Among 14 crystals of three elements, we look for one with a band gap of 1.6 eV ± 0.2 eV. Candidates are calculated one by one with PBE+D3(BJ) in GPAW. Structures had been relaxed with PBEsol before these calculations.

Already known for every candidate is its mean atomic mass:

\begin{tabular}{lr}
\hline
candidate & mean atomic mass (u) \\
\hline
SnPbO3 (Imma) & 75 \\
CuSbTe2 (R-3m) & 110 \\
Cu2AuSn (Cmcm) & 111 \\
AlSbO4 (P3\_121) & 35 \\
MgSiO3 (C2/m) & 20 \\
LiCu3O2 (R-3m) & 38 \\
CdCO3 (R-3c) & 34 \\
GeSnO4 (P2\_1/m) & 43 \\
InAlN2 (P-6m2) & 42 \\
Al4Sb3As (I-42m) & 69 \\
HgCdTe2 (Cm) & 142 \\
GeSn2Pb (Pmm2) & 129 \\
NaPF6 (Fm-3m) & 21 \\
MgSiN2 (I-42d) & 20 \\
\hline
\end{tabular}

Since earlier results for crystals of three elements mostly pair a higher mean atomic mass with a smaller band gap, the search is guided by the mean atomic mass. First candidate: GeSn2Pb, with 0.0 eV. Since the value is too low, the next candidate has a lower mean atomic mass: CuSbTe2, with 110 u. Result: 0.0 eV. To raise the result, the next crystal has a lower mean atomic mass: SnPbO3, 75 u, giving 1.7 eV. This is the crystal sought, and the search stops here after three runs.